The search concerns TiTaSiGe (Pmmm): which biaxial strain in the (001) plane gives a density of 8.696 g/cm³, within 0.020 g/cm³? It is carried out with PBEsol in VASP. The available settings are limited to -2, -1, 0, +1 and +2 %.

First, -2 % is tried, giving 9.047 g/cm³.

The value so far is too high. Since stretching a crystal usually lowers its density, 0 % was run next. It gave 8.872 g/cm³.

A linear estimate from the last two runs puts the target near +2.0 %. The closest setting available is +2 %, which gives 8.693 g/cm³.

This is within the tolerance of the target, and the search ends.

The runs are collected in the following table, in the order in which they were carried out.

| strain (%) | density (g/cm³) |
|---|---|
| -2 | 9.047 |
| 0 | 8.872 |
| 2 | 8.693 |